At which pressure does the effective electron mass of CF4 (C2/c) reach 0.813 mₑ, within 0.004 mₑ? I answer this with PBEsol+D3(BJ) calculations in GPAW with local orbitals. I took the structures from an earlier relaxation with HSE06+D3. Calculations can be run at 0, 2, 4, 6 and 8 GPa, but not at values in between or beyond these.

The run at 8 GPa comes first and gives 0.799 mₑ. Run one was made at the extreme setting and fell short of the target. With the remaining settings all on one side, 4 GPa came next. Its result was 0.863 mₑ.

I choose 6 GPa, between 4 GPa and 8 GPa, because the target lies between their results. This gives 0.821 mₑ. This search found no setting within the tolerance. The target, 0.813 mₑ, lies between the results of the neighbours 6 GPa and 8 GPa. I keep 6 GPa as the closest, with 0.821 mₑ, and a linear estimate between the two gives about 6.7 GPa.